Finding the biaxial strain in the (001) plane that gives ZrHfO4 (Pc) the wanted strain normal to the plane

Using UPET with PET-OMat-S+D3(BJ), we search for the biaxial strain in the (001) plane at which the strain normal to the plane of ZrHfO4 (Pc) comes to -0.35 % within 0.07 %. The calculations are limited to a fixed set of settings, namely -1, -0.5, +0.5 and +1 %.

At +1 %, the starting point, the result is -0.65 %. So far the value is too low. Since a crystal that is stretched in a plane usually gets thinner across it, the next run moves to the side that this points to, with -0.5 %, and gives 0.34 %. From a linear estimate based on the last two runs, the target lies at about +0.55 %. Running at +0.5 %, the nearest available setting, yields -0.33 %. With the result inside the tolerance around the target of -0.35 %, the search is complete.